**Search over shear strain between [001] and [100] for the mean nearest-neighbour distance of TaW2Mo2 (Fmm2)**

This search looks for the shear strain between [001] and [100] at which the mean nearest-neighbour distance of TaW2Mo2 (Fmm2) comes to 2.715 Å, to within 0.001 Å. EAM calculations, run in LAMMPS. Runs are possible only at 0, +0.75, +1.5 and +2.25 %.

At 0 % the result is 2.737 Å. Too high on the first run, which already used an extreme setting. The search can only continue on the opposite side. +1.5 % gives 2.723 Å.

The last two runs put the target at about +2.36 % on a straight line. The closest setting, +2.25 %, gives 2.715 Å. This result is close enough to 2.715 Å, and the search ends.